The goal is a band gap of 2.36 eV, within 0.07 eV, among 10 crystals that contain silicon. We calculate candidates one by one with PBE+D3 in PySCF. We take the structures from an earlier relaxation with PBE. The table lists the mean atomic mass of each candidate, which is already known.

| candidate | mean atomic mass (u) |
|---|---|
| Si3N4 (P31c) | 20.04 |
| Si5GeN8 (R-3m) | 23.22 |
| Si3SnO8 (Immm) | 27.58 |
| Ge2SiN4 (spinel) | 32.77 |
| SiS2 (I-42d) | 30.74 |
| K2Si2Pb2O7 (P-3) | 50.83 |
| GeSiC2 (P-4m2) | 31.18 |
| SiSe2 (I-42d) | 62.01 |
| Si2GeN4 (Imma) | 26.40 |
| Si3N4 (Fd-3m) | 20.04 |

Earlier results for crystals that contain silicon show that those with a higher mean atomic mass mostly have a smaller band gap. We use this to guide the choice.

Our first calculation, for K2Si2Pb2O7, yields 2.94 eV.

Since the value is too high, we try SiSe2, which has a higher mean atomic mass (62.01 u). It gives 2.37 eV.

So this crystal is the one we look for, found after two runs.